### A prescribed density for Ba2MnReSb4 (I-4m2) and the strain along [110] under uniaxial stress required to reach it

It is asked at which strain along [110] under uniaxial stress the density of Ba2MnReSb4 (I-4m2) reaches 7.054 g/cm³, within 0.004 g/cm³. The question is answered by calculations with PBE in VASP 6.6.1. The settings open to calculation are restricted to -0.75, 0, +0.75 and +1.5 %.

A first calculation is made at 0 %, giving 7.083 g/cm³. Because the current result is too high and stretching a crystal usually lowers its density, the search proceeds to +0.75 %. The value found there is 7.056 g/cm³. The tolerance is thereby met, and no further runs are needed.